This search sought the strain along [001] under uniaxial stress giving InP (zinc blende) a volume per atom of 25.474 Å³, within 0.020 Å³. All runs used Vashishta with LAMMPS. Runs were possible only at -3, -1.5, 0, +1.5 and +3 %.

Run 1 was made at +1.5 % and gave 25.370 Å³. The last value came out too low. As stretching a crystal usually gives it more volume, the appropriate side was clear, and +3 % produced 25.479 Å³. The result fell inside the tolerance, so no further runs were made. The search took two runs. An interpolation between the runs placed an exact value of 25.474 Å³ at about +2.93 %.